Which strain along [0001] under uniaxial stress gives ErZn5 (P6/mmm) a mean nearest-neighbour distance of 2.6498 Å, within 0.0007 Å? Runs with MACE-MPA-0 in MACE are used to find it. Runs are available only at -1.5, -1, -0.5 and 0 %.

The first run, at -1 %, gives 2.6451 Å. So far the result is too low. Because stretching a crystal usually moves its atoms apart, the search moved to 0 %. That run gave 2.6551 Å. The last two runs, joined by a straight line, point to about -0.53 %. The next run is at -0.5 %, the nearest setting. It gives 2.6500 Å. This value lies close enough to the target of 2.6498 Å. The search is complete.